A series of r2SCAN+rVV10 calculations with VASP was used to identify the share of S replaced by Te at which the lattice parameter c of WSeS (Pm) comes to 13.24 Å, within 0.04 Å. Calculations are available only at the following settings: 0, 25, 50, 75 and 100 %.

At 50 %, the calculation gives 13.34 Å. The result is too high. Because one run does not reveal the trend, a further calculation at 75 % was carried out, giving 13.72 Å. The previous change moved the value away from the target. A run on the opposite side, at 25 %, yields 13.23 Å. The tolerance is thus satisfied, and the search terminates after three runs. Interpolation between the calculated points places the exact value of 13.24 Å near 27.3 %.